### Density of SiC (R3m) as a function of strain along [1-100] under uniaxial stress

Calculations with HSE06 in the unnamed code are used to find the strain along [1-100] under uniaxial stress at which SiC (R3m) has a density of 3.31 g/cm³, within 0.01 g/cm³. No settings other than -3, -1.5, 0, +1.5 and +3 % can be used for runs.

The search is started at 0 %, where 3.24 g/cm³ is obtained.

Because stretching a crystal usually lowers its density, and the value so far is too low, the search was moved to -1.5 %. A value of 3.27 g/cm³ was found.

A linear estimate from the last two runs places the target at about -3.5 %. The run is made at -3 %, the nearest available setting, and gives 3.31 g/cm³.

This lies within the tolerance of the target, and the search is stopped here.